# The in-plane stress of AlCu6Ge (Pmm2) as a function of biaxial strain in the (100) plane

For AlCu6Ge (Pmm2), we seek the biaxial strain in the (100) plane at which the in-plane stress comes to 2.805 GPa within 0.300 GPa, using SevenNet-l3i5 calculations in SevenNet. Calculations are available only at -2, -1, +1 and +2 %, so the answer must be chosen from these settings.

Starting at +1 % gives 1.541 GPa. Because more stretching needs more tensile stress, a value that is too low calls for a move to +2 %. That setting gives 2.977 GPa.

This agrees with the target of 2.805 GPa within the tolerance, so the search ends after two runs. By interpolation, a value of precisely 2.805 GPa is expected near +1.88 %.